Among 12 crystals that contain niobium, we searched for one with a formation energy of -2.5383 eV/atom, within 0.1000 eV/atom, calculating one candidate at a time with VASP at the r2SCAN level.

The previously known mean atomic masses of the candidates are collected in the following table.

```
candidate           mean atomic mass (u)
HfTa2NbC4 (C2/m)                    85.2
ZrTiNb2N4 (R3m)                     47.6
NbGe2 (P6_222)                      79.4
NbO2 (I4_1/a)                       41.6
NbPdW2Si5 (Cm)                      78.6
NbWSi2Ge2 (C2/m)                    79.7
Nb3Pb (Cu3Au type)                 121.5
Li3NbO4 (Pnma)                      22.2
TaNbWP3 (Cm)                        91.8
Hf2NbCN2 (Imm2)                     81.7
Nb2Cu3O8 (P-1)                      38.8
Nb3Pb (Pm-3n)                      121.5
```

For crystals that contain niobium, earlier results indicate that the formation energy is mostly higher where the mean atomic mass is higher. We use this to guide the choice.

The search starts with NbGe2, which yields a formation energy of -0.3352 eV/atom. The value lies above the target, and the next candidate, Li3NbO4, has a lower mean atomic mass of 22.2 u. It yields -2.6668 eV/atom. Being too low, this led us to a candidate with a higher mean atomic mass, namely Nb2Cu3O8 (38.8 u), for which the calculation gives -1.9257 eV/atom. The search therefore concludes without finding a suitable crystal. According to the guiding rule and the values obtained so far, the mean atomic mass of the wanted crystal should lie between 22.2 u and 38.8 u, but every untried candidate lies outside this window. The nearest value, -2.6668 eV/atom, was found for Li3NbO4.